**Screening of crystals of space group Cmmm for mean nearest-neighbour distance**

Which of 12 crystals of space group Cmmm has a mean nearest-neighbour distance of 2.715 Å, within 0.030 Å? The mean nearest-neighbour distance is calculated for one candidate at a time with PBE in VASP 6.6.1.

The mean atomic mass of each candidate is already known:

```
candidate   mean atomic mass (u)
Hf2SiSnO8                  52.65
Zr2ZnInPd                  93.81
HfMo3N4                    65.30
NbSeO                      62.63
TiNb2Co9                   63.67
TiW2                      138.52
Ba2Br2O                    90.09
LiZr2InNi                  72.58
TaMo3C4                    64.61
Sr3TiRu2O9                 43.79
TaNb2VS8                   56.18
Al3Ag                      47.20
```

Candidates are selected according to a trend among crystals of space group Cmmm: earlier results show that a higher mean atomic mass mostly goes with a larger mean nearest-neighbour distance. For Hf2SiSnO8, the first candidate, the mean nearest-neighbour distance comes out as 1.930 Å. Too low, so the search turns to a higher mean atomic mass, choosing TiW2 (138.52 u), which gives 2.708 Å. This meets the target of 2.715 Å within the tolerance, so the crystal is the one looked for.